Question: which of 11 crystals of space group Pmm2 reaches a band gap of 1.224 eV, within 0.080 eV? I answer it one calculation at a time, with vdW-DF-cx in SIESTA.

From previous calculations, the candidates have the following mean nearest-neighbour distances:

```
candidate   mean nearest-neighbour distance (Å)
Hf2SiSnO8                                  1.81
TiZnCl2O2                                  2.10
TiCdCl2O2                                  2.16
CaPbPI                                     2.82
NbPtIrMo5                                  2.55
Zn4TeSe2S                                  2.44
BaSrTi2O6                                  2.09
TiHgCl2O2                                  2.18
Ti2NbMoSi4                                 2.61
ZrHfSe2O2                                  2.23
ZnCu3O4                                    1.98
```

Among crystals of space group Pmm2, a larger mean nearest-neighbour distance has mostly gone with a smaller band gap in earlier results. This guides my choice.

First candidate: TiHgCl2O2. Result: 1.991 eV. That is above the target. Next is Zn4TeSe2S, with a larger mean nearest-neighbour distance of 2.44 Å. Result: 1.221 eV. This crystal meets the target. Done after two runs.